This search looks for the biaxial strain in the (001) plane at which SiSn2Pb (Pmm2) reaches a mean nearest-neighbour distance of 2.7827 Å, within 0.0020 Å. I ran the calculations with LAK in VASP. My runs are restricted to a fixed set of settings, namely -1.5, -0.75, 0, +0.75 and +1.5 %.

I began with a run at -0.75 %, which gave 2.7640 Å. At this point the result is too low. I know that stretching a crystal usually moves its atoms apart, so the next setting to try is 0 %. It gave 2.7729 Å. From a straight line through the last two runs I expected the target near +0.83 %. The run at +0.75 %, the nearest setting, gave 2.7820 Å. The result lies within the tolerance of the target, so no further runs are needed.